Looking through films with (11-20) faces for a given electron affinity

The question is which of 10 films with (11-20) faces has an electron affinity of 4.335 eV, within 0.050 eV. We calculate the electron affinity with PBE in ABINIT, one candidate at a time. Each candidate's band gap is already known from earlier calculations, and the table shows them.

\begin{tabular}{lrrr}
\hline
candidate & crystal structure & film & band gap (eV) \\
\hline
MgAlGaO4(11-20) & R3m & 6.3 Å & 2.470 \\
B4AsPN2(11-20) & R3m & 5.9 Å & 0.859 \\
AlP(11-20) & wurtzite & 7.8 Å & 1.940 \\
AlGa2P3(11-20) & P3m1 & 7.8 Å & 1.341 \\
ZnCdHgSe3(11-20) & P3m1 & 6.4 Å & 1.227 \\
LiNbO3(11-20) & R3c & 10.4 Å & 3.149 \\
Al2CO(11-20) & P-6m2 & 6.9 Å & 2.248 \\
Si2GeSn(11-20) & R3m & 4.1 Å, H-capped & 1.929 \\
InBP2(11-20) & R3m & 3.7 Å & 1.161 \\
AlGaB2N4(11-20) & P3m1 & 7.2 Å & 2.130 \\
\hline
\end{tabular}

We can lean on what is known for films with (11-20) faces. There, those with a larger band gap have mostly shown a smaller electron affinity, and this guides the choice. We start with AlGa2P3(11-20), and its electron affinity comes out at 4.176 eV. The value is below the target, so we move to ZnCdHgSe3(11-20), with its smaller band gap of 1.227 eV. It gives 4.348 eV. That's close enough to 4.335 eV: ZnCdHgSe3(11-20) comes out at 4.348 eV, and we needed two runs.